I want to find the strain along [1-100] under uniaxial stress at which the volume per atom of ZnCuO2 (P3m1) reaches 11.636 Å³, within 0.004 Å³, using r2SCAN calculations in VASP. Runs are possible at -2, -1, 0, +1 and +2 % and at no other setting.

First setting tried: 0 %. Result: 11.603 Å³. So far the result is too low. I know that stretching a crystal usually gives it more volume, so the next setting to try was +1 %. It gave 11.625 Å³.

Right direction, not far enough. Next is +2 %, further on, which gives 11.643 Å³. End of search, no setting found. The results for the neighbouring settings +1 % and +2 % bracket 11.636 Å³, yet both miss the tolerance. Best is +2 %, giving 11.643 Å³. By linear interpolation the target would sit near +1.6 %.